At which share of Hg replaced by Cd does the density of HgSe (zinc blende) reach 8.0 g/cm³, within 0.1 g/cm³? Calculations with PBEsol in Quantum ESPRESSO are used to answer this. Calculations are available at 0, 25, 50, 75 and 100 % and at no other settings.

A first calculation is made at 100 % and returns 5.6 g/cm³. Too low a value from the first run, made at the end of the available range, leaves only one direction open. The next run therefore uses 75 % and gives 6.2 g/cm³.

Drawing a straight line through the two latest points, one expects the target at roughly 0 %. At 0 %, the nearest setting available, the calculation gives 8.0 g/cm³. The target of 8.0 g/cm³ is thereby met within the tolerance, after three runs in all.

The complete sequence of runs, as carried out, is summarised in the following table.

| share replaced (%) | density (g/cm³) |
|---|---|
| 100 | 5.6 |
| 75 | 6.2 |
| 0 | 8.0 |